I wanted one of 12 crystals that contain copper with a Fermi velocity of 3.926 ×10⁵ m/s, within 0.400 ×10⁵ m/s. The candidates were calculated one by one with AM05 in VASP. The table below lists the volume per atom of each candidate, as known from earlier calculations.

```
candidate  structure  volume per atom (Å³)
AlCuSn          I4mm                 17.55
Cu2ClF        P4/mmm                 13.62
Ni3Cu           Pmmm                 10.56
CoCu3           R-3m                 11.06
InCuSn          I4mm                 20.15
InCuAgRh        Pmmm                 15.22
InCuO2          P3m1                 13.72
TiAlNiCu       F-43m                 12.76
YCu        CsCl type                 20.24
Ni2CuSb      Heusler                 12.79
TiAlCuPt       F-43m                 14.07
AlNiCu          P3m1                 12.04
```

Looking at earlier results for crystals that contain copper, those with a larger volume per atom tend to have a higher Fermi velocity. I used that to pick candidates. The first calculation is for AlNiCu. It gives 4.864 ×10⁵ m/s. That's too high, so next is a crystal with a smaller volume per atom: CoCu3, at 11.06 Å³. It gives 4.184 ×10⁵ m/s. This crystal fits 3.926 ×10⁵ m/s, which means the search is over after two runs.